**Determination of the biaxial strain in the (001) plane that gives Al2InN3 (Cmc2_1) the required volume per atom**

This section describes a search for the biaxial strain in the (001) plane that brings the volume per atom of Al2InN3 (Cmc2_1) to 11.98 Å³, within 0.04 Å³. All runs use PET-OMat-S in UPET. Runs can be carried out at -2, -1, 0, +1 and +2 % only.

A first calculation is carried out at 0 %. It gives 12.15 Å³.

At this stage the result is too high. It is known that stretching a crystal usually gives it more volume. The search therefore moves to −1 %, where the calculated value is 11.97 Å³.

The result matches the target within the tolerance, and the workflow stops after two runs.